This search asks which of 12 crystals of space group C2/m reaches a formation energy of -3.27 eV/atom, within 0.06 eV/atom. We use PBEsol in GPAW and calculate one candidate at a time.

Before starting, it helps to look at the mean nearest-neighbour distance of the candidates, which earlier calculations have already provided.

```
candidate  mean nearest-neighbour distance (Å)
Co2Cu2Ag                                 2.502
Y2Si2O7                                  1.752
TaW4                                     2.727
Sc2Ti2S7                                 2.334
MgHgTe10                                 2.833
ReMo4                                    2.683
TaAl6W                                   2.690
Ni3Sn2Bi2                                2.623
InTe                                     2.852
GeBiTe2                                  3.019
IrSe2                                    2.451
Sr2HfSnN4                                2.329
```

Earlier results for crystals of space group C2/m show that those with a larger mean nearest-neighbour distance mostly have a higher formation energy. We used this to guide our choice of candidates. We begin the search with MgHgTe10 and obtain a formation energy of -0.03 eV/atom. This is too high, so we next take a crystal with a smaller mean nearest-neighbour distance: Y2Si2O7, whose mean nearest-neighbour distance is 1.752 Å. It gives -3.27 eV/atom. So this is the crystal that was sought, and the search ends at this point.